Question: at what thickness of a film with (110) faces does the ionisation energy of MgO (rock salt) reach 4.473 eV, within 0.010 eV? I answered this with PBEsol calculations in the unnamed plane-wave code. The setting can only take the values 4.5, 10.4, 16.4 and 22.3 Å.

First run, at 22.3 Å: 4.677 eV.

Too high at the extreme setting means the remaining settings are all on one side. The next run uses 16.4 Å and returns 4.676 eV.

Continuing in the same direction to 10.4 Å gives 4.671 eV.

That step went the right way but not far enough, so next is 4.5 Å: 4.473 eV.

So 4.5 Å is the answer, giving 4.473 eV against a target of 4.473 eV, after four runs.

The table below lists every run from this procedure in the order it was carried out.

```
thickness (Å)	ionisation energy (eV)
22.3	4.677
16.4	4.676
10.4	4.671
4.5	4.473
```